Target minimum direct gap within crystals of space group R3m: candidate search

The minimum direct gap is calculated with PBE+D3 in Quantum ESPRESSO 7.5 for one candidate at a time, until one of 9 crystals of space group R3m gives 0.33 eV within 0.02 eV. The crystal structures were relaxed with PBE+D3(BJ) before these calculations.

For each candidate, the known mean atomic mass is given in the following table.

```
candidate  mean atomic mass (u)
InTe                      121.2
Bi4Te3S3                  131.5
InSe                       96.9
ZnSiN2                     30.4
BiSbTeSe2                 123.3
Bi3SbTe6                  151.4
Ga2SeS                     62.6
Bi2TeSeS                  131.3
GaInSe2                    85.6
```

For crystals of space group R3m, earlier calculations indicate that the minimum direct gap is mostly smaller where the mean atomic mass is higher. Candidates are selected with this in mind. The first candidate is Bi4Te3S3, with a minimum direct gap of 0.30 eV. Since the value is too low, Bi2TeSeS is calculated next for its lower mean atomic mass of 131.3 u. The result is 0.23 eV. Contrary to the rule of thumb, Bi2TeSeS lies further from the target, which shows that the mean atomic mass alone does not decide. The search goes on. Since the value is too low, InTe is calculated next for its lower mean atomic mass of 121.2 u. The result is 0.25 eV. The linear estimate based on the last two results is a mean atomic mass of 80.8 u. GaInSe2, with 85.6 u, is the closest candidate left, and 0.33 eV is obtained. The search among the crystals ends here, since this one fulfils the condition.